## Adjusting the strain along [0001] under uniaxial stress to bring GaCuO2 (R-3m) to a target band gap

The task is to find the strain along [0001] under uniaxial stress for which the band gap of GaCuO2 (R-3m) equals 0.62 eV, allowing 0.01 eV. Runs are done with MS2 in GPAW. Structures were relaxed beforehand with PBEsol. The available settings are 0, +1.2, +2.4 and +3.6 %. No runs are possible between or beyond them.

The first calculation, at 0 %, comes out at 0.85 eV. An end setting was used first and its value is too high. Only one side is left to search, and +1.2 % comes next, with 0.77 eV. Drawing a straight line through the last two points puts the target near +3.5 %. The closest setting on offer is +3.6 %. Result: 0.63 eV. Inside the tolerance, so search finished. Total: three runs.